11 crystals that contain bismuth are candidates. Target minimum direct gap: 1.27 eV, within 0.05 eV. Each is calculated in turn with PBEsol in GPAW.

From earlier calculations, the candidates have the following formation energies.

```
candidate    structure  formation energy (eV/atom)
NaTi2BiO6        Fm-3m                      -2.398
TaNb2BiO10         P-4                      -2.150
BaSrBi2O6           Cm                      -1.885
VPb2BiO6          Pmm2                      -1.523
TaPb2BiO6         C2/m                      -1.760
RbBiF4            R-3m                      -2.561
CsRbTlBiCl6      F-43m                      -1.446
KMgBi           P4/nmm                      -0.504
AlBiS3          P2_1/m                      -0.730
LiBiS2            Amm2                      -0.645
Li3Bi         P6_3/mmc                      -0.550
```

Among crystals that contain bismuth, a higher formation energy has mostly gone with a smaller minimum direct gap in earlier results. The choice follows this.

The first candidate, LiBiS2, gives 1.45 eV. To bring the result down, KMgBi was tried, having a higher formation energy of -0.504 eV/atom. It gives 0.53 eV. The last two results, joined by a straight line, reach the target at a formation energy of approximately -0.617 eV/atom. The next candidate is therefore Li3Bi (-0.550 eV/atom), giving 0.90 eV. The search ended without a match after three runs. From the results so far and the search rule, the wanted crystal should have a formation energy between -0.645 eV/atom and -0.550 eV/atom, but no untried candidate falls in that range. The closest result was that of LiBiS2, at 1.45 eV.